# Selecting one of the crystals of space group Imm2 by its net spin moment per atom

Among 10 crystals of space group Imm2, we look for one with a net spin moment per atom of 1.1 μB within 0.1 μB. The net spin moment per atom is calculated for one candidate at a time with PBE in SIESTA.

The table below gives the density of states near the Fermi level of each candidate. All values come from earlier calculations.

```
candidate,DOS within 0.2 eV of the Fermi level (states/eV per atom)
MnCoRu2,1.2
Co3NiCu,1.0
ZrHfCr3N5,0.3
TiNbVN3,0.5
Zn2CoTe3,0.3
MnFe2Co,1.0
Fe2CoNi,1.0
ZrTiCrN3,0.3
Sr2RhS2O2,0.5
Zn2CrTe3,0.4
```

For crystals of space group Imm2, earlier results link the density of states near the Fermi level to the net spin moment per atom. Those with a higher density of states near the Fermi level mostly have a larger net spin moment per atom. The search makes use of this trend. Starting with ZrHfCr3N5, the result is 0.8 μB. This result is too low, so the next candidate should have a higher density of states near the Fermi level. It is TiNbVN3, with a density of states near the Fermi level of 0.5 states/eV per atom, and gives 0.1 μB. The rule of thumb fails for TiNbVN3, whose result moved away from the target. The density of states near the Fermi level does not account for everything. Since the value is too low, Co3NiCu is taken next for its higher density of states near the Fermi level of 1.0 states/eV per atom. The result is 1.1 μB. This value is within the tolerance. The search ends with this crystal, after three runs.